## Adjusting biaxial strain in the (0001) plane to reach a specified Fermi velocity in ScVC2 (R-3m)

At which biaxial strain in the (0001) plane does the Fermi velocity of ScVC2 (R-3m) reach 4.169 ×10⁵ m/s, within 0.010 ×10⁵ m/s? Calculations with PBE in GPAW are used to find it. No settings other than -0.75, 0, +0.75 and +1.5 % can be run.

Starting at 0 % gives 4.041 ×10⁵ m/s. The value is too low, and a single point gives no direction. A second run at -0.75 % gives 4.167 ×10⁵ m/s. This is within the tolerance, and the search ends after two runs.